We had 13 crystals of the CdI2 type and wanted one with a Fermi velocity of 7.415 ×10⁵ m/s, give or take 0.400 ×10⁵ m/s. Each candidate took its own r2SCAN calculation in VASP 6.6.1, one after the other.

Earlier calculations had already given us the volume per atom of all the candidates. They are listed here.

```json
[
  {"candidate": "PtBi2", "volume per atom (Å³)": 27.7},
  {"candidate": "Co2Ag", "volume per atom (Å³)": 13.1},
  {"candidate": "Al2Pb", "volume per atom (Å³)": 22.2},
  {"candidate": "Sn2O", "volume per atom (Å³)": 19.5},
  {"candidate": "ZnAl2", "volume per atom (Å³)": 15.5},
  {"candidate": "NiRu2", "volume per atom (Å³)": 12.8},
  {"candidate": "W2C", "volume per atom (Å³)": 12.5},
  {"candidate": "Mo2C", "volume per atom (Å³)": 12.5},
  {"candidate": "Nb2C", "volume per atom (Å³)": 14.1},
  {"candidate": "CaSi2", "volume per atom (Å³)": 21.5},
  {"candidate": "TaMo2", "volume per atom (Å³)": 16.4},
  {"candidate": "CoNi2", "volume per atom (Å³)": 10.6},
  {"candidate": "Co2Ni", "volume per atom (Å³)": 10.6}
]
```

The choice was guided by earlier results for crystals of the CdI2 type, where those with a larger volume per atom mostly also had a higher Fermi velocity.

First up was Co2Ag. Its Fermi velocity was 4.690 ×10⁵ m/s. It was too low, so we went for a crystal with a larger volume per atom. That was TaMo2, at 16.4 Å³, and it came out at 7.300 ×10⁵ m/s. That matched 7.415 ×10⁵ m/s, which made this the crystal we had been after.